### Matching a wanted work function within a set of films that contain silver

We now ask which of 12 films that contain silver has a work function of 4.05 eV, within 0.04 eV. The work function is calculated with PBEsol in VASP, one candidate at a time.

Before starting, it helps to recall the mean nearest-neighbour distance of the candidates, known from earlier calculations:

| candidate | crystal structure | film | mean nearest-neighbour distance (Å) |
|---|---|---|---|
| La3Mg2Ag3(111) | – | 12 Å, Ag at the surface | 3.0067 |
| MgSc6Al3Ag2(110) | – | 7 Å, Ag at the surface | 2.8830 |
| InNiAg(100) | I4mm | 7.9 Å | 2.5897 |
| Cu2AgAuSn2(100) | I4mm | 6.2 Å | 2.6332 |
| CoCuAg2(100) | Ama2 | 6.5 Å | 2.5168 |
| CoAg2Sn2(11-20) | P-6m2 | 6.6 Å | 2.6246 |
| Ag2Te(001) | P2_1/c | 15.2 Å | 2.7703 |
| LiAgAu(0001) | – | 14 Å, Li at the surface | 2.7388 |
| MgAlAg(001) | – | 10 Å, Al at the surface | 2.8046 |
| MgAl2AgAu2(10-10) | P-3m1 | 15.5 Å | 2.6470 |
| AlCuAg(100) | C2/m | 19.7 Å | 2.6265 |
| MgAg3(111) | – | 7 Å, Mg at the surface | 2.8739 |

In earlier results for films that contain silver, crystals whose mean nearest-neighbour distance is larger mostly have a work function that is smaller. This gives us a reasonable order in which to try the candidates.

1. We begin with MgAg3(111), which gives 4.32 eV.
2. The result is above the target. We therefore choose a candidate with a larger mean nearest-neighbour distance, namely La3Mg2Ag3(111) at 3.0067 Å, and obtain 3.54 eV.
3. The last two results give a linear estimate. The target should lie at a mean nearest-neighbour distance of about 2.9199 Å. Among those left, MgSc6Al3Ag2(110) is closest at 2.8830 Å. It yields 3.82 eV.

So the search ends without a match. Taking the results so far together with the rule that guided the search, the crystal we want should have a mean nearest-neighbour distance between 2.8739 Å and 2.8830 Å, yet none of the candidates we have not tried falls in that range. The closest we came was MgSc6Al3Ag2(110), at 3.82 eV.